# The film height of In8Te2Se5S (single layer) as a function of strain along the line at right angles to a shortest lattice vector under uniaxial stress

We want to find the strain along the line at right angles to a shortest lattice vector under uniaxial stress at which In8Te2Se5S (single layer) has a film height of 5.61 Å, to within 0.01 Å. The calculations use MACE-MPA-0 in MACE. Calculations can be done at -3, -1.5, 0, +1.5 and +3 % and at no other settings.

We start at 0 % and get 5.69 Å.

Too high so far. A second run at +3 %, to learn the direction, gives 5.61 Å.

With 5.61 Å at +3 %, we have reached the target of 5.61 Å after two runs.